Tuning the band gap of CsKY2Cd2N4 (I-42m) through the biaxial strain in the (001) plane

In this section I look for the biaxial strain in the (001) plane that brings the band gap of CsKY2Cd2N4 (I-42m) to 0.187 eV, within 0.007 eV, with calculations done in VASP 6.6.1 at the PBEsol level. Only the settings -1.6, -0.8, 0, +0.8 and +1.6 % were available for the runs.

I started with a run at +1.6 %, which gives 0.159 eV. A value below the target was obtained in the first run, which used a setting at one end of the range. The search is therefore continued on the one remaining side, with 0 %. The result is 0.222 eV.

A straight line through the last two runs reaches the target at about +0.89 %, so the next run was made at the nearest available setting, +0.8 %, which gives 0.189 eV. This value is sufficiently close to the target, and so no further runs were needed.